We ask at which biaxial strain in the (010) plane the band gap of Si3SnO8 (C2/m) reaches 5.59 eV, within 0.02 eV. We answer this with HSE06@PBE calculations in GPAW. Structural relaxation preceded these calculations and used r2SCAN. Calculations are available only at -3, -2, -1 and 0 %.

We begin with 0 %, which gives 5.48 eV. At the edge of the available range, the first setting gives a value below the target. The search is thus restricted to one side. Setting -2 % is tried next and yields 5.73 eV. We draw a straight line through the last two results. It reaches the target at about -0.9 %. At -1 %, the nearest option, we obtain 5.60 eV. The target, 5.59 eV, is thus met within the tolerance. In total the search took three runs.